At which strain along [100] under uniaxial stress does the minimum direct gap of SiGeO4 (Cmmm) hit 3.057 eV, within 0.009 eV? We find out by running PBE calculations in FLEUR MaX-R8.1. Structural relaxation was done separately and earlier, with PBEsol. The settings available for runs are -1.6, -0.8, 0, +0.8 and +1.6 %, and only those.

We start at 0 % and get 3.097 eV.
That is too high, and one run does not show which way to move, so the second run goes at +0.8 %. It gives 3.054 eV.
Close enough to the target of 3.057 eV, so we are done after two runs.
Interpolated between runs, the setting for exactly 3.057 eV comes to about +0.744 %.